**Searching crystals of three elements for a wanted mean nearest-neighbour distance**

There are 14 crystals of three elements to choose from. We look for one with a mean nearest-neighbour distance of 2.53 Å, within 0.03 Å. The mean nearest-neighbour distance is calculated with SevenNet-l3i5 in SevenNet 0.13.0, one candidate at a time. The table below lists the candidates with their known mean atomic mass.

```
candidate     structure  mean atomic mass (u)
Ta3CuO8            Pmmn                 61.20
CoSb2O6        P4_2/mnm                 44.27
HfVN2              Ama2                 64.36
ScNiSb     half-Heusler                 75.14
NiCu2Bi         Heusler                 98.69
MgInNi2          I4/mmm                 64.13
TiTaSi4          P2_1/m                 56.86
GaAl3N4              Cc                 25.84
Pd3PtSi4           P4mm                 78.34
InB4Sb5              Cm                 76.69
Ga2FeAu          P4/mmm                 98.07
Be3CdTe4          P-43m                 81.23
Al5GaP6            P3m1                 32.54
LaCuSe2            R-3m                 90.10
```

We know something about crystals of three elements from earlier results. Their mean atomic mass and mean nearest-neighbour distance mostly rise together. So a candidate with a higher mean atomic mass likely has a larger mean nearest-neighbour distance.

The first calculation is for ScNiSb. It gives 2.65 Å.

The last result is too high. We therefore try MgInNi2, whose mean atomic mass of 64.13 u is lower. This gives 2.67 Å.

MgInNi2 did not behave as the rule of thumb predicts. Its result moved away from the target. The mean atomic mass is only a rough guide. We go on. We are above the target. Next is TiTaSi4, with a lower mean atomic mass of 56.86 u. Its result is 2.53 Å.

The tolerance is met. We have found the crystal we were looking for.